# SnSe2 (CdI2 type): finding the isotropic strain for a given volume per atom

For SnSe2 (CdI2 type), which isotropic strain gives a volume per atom of 26.2 Å³, within 0.2 Å³? Each run is a PBEsol calculation in the unnamed plane-wave code. The calculations can be done at -1.5, 0, +2 and +3 % and at no other setting.

At 0 %, the first run gives 23.9 Å³. Because a stretched lattice has more volume per atom and the current value is too low, the next setting to try is +2 %. This yields 25.3 Å³. Draw a straight line through the last two results. It meets the target at roughly +3.3 %. Next run: +3 %, giving 26.1 Å³. The tolerance is met. The search stops here.

The following table gives each run in the order it was made.

```
strain (%)  volume per atom (Å³)
0                           23.9
2                           25.3
3                           26.1
```